Crystals of three elements: picking a crystal by its maximum zone-centre phonon frequency without LO shift

Which of 11 crystals of three elements has a maximum zone-centre phonon frequency without LO shift of 468 cm⁻¹, within 30 cm⁻¹? You calculate the maximum zone-centre phonon frequency without LO shift for one candidate at a time with PET-OMat-S+D3(BJ) in UPET 0.3.1.

We start from known values. The next table gives the volume per atom of each candidate from earlier work.

| candidate | structure | volume per atom (Å³) |
|---|---|---|
| Al5AgS8 | F-43m | 18.178 |
| AlInP2 | R3m | 22.756 |
| VInC2 | P6_3mc | 13.788 |
| Si3Ge3N8 | P-6 | 11.409 |
| GaIn3Se4 | P2_1/m | 28.208 |
| SiGeSn2 | R3m | 28.026 |
| Sc4InN5 | Immm | 11.521 |
| MoTeSe | Pnma | 22.349 |
| Sc2SeS2 | P-3m1 | 26.887 |
| Al6TeO12 | R-3 | 9.186 |
| Bi3Te2Se | P-3m1 | 32.244 |

For crystals of three elements, previous calculations show that volume per atom and maximum zone-centre phonon frequency without LO shift mostly move in opposite directions. A larger volume per atom thus points to a lower maximum zone-centre phonon frequency without LO shift, and we choose accordingly.

1. The first candidate is SiGeSn2, and its maximum zone-centre phonon frequency without LO shift comes out as 332 cm⁻¹.
2. Too low, so you choose AlInP2, whose volume per atom is smaller at 22.756 Å³. The calculation gives 424 cm⁻¹.
3. From a linear estimate, the target sits at a volume per atom of about 20.236 Å³. Al5AgS8, with 18.178 Å³, is the nearest candidate left and gives 474 cm⁻¹.

The value is close enough to 468 cm⁻¹, so this crystal is the answer.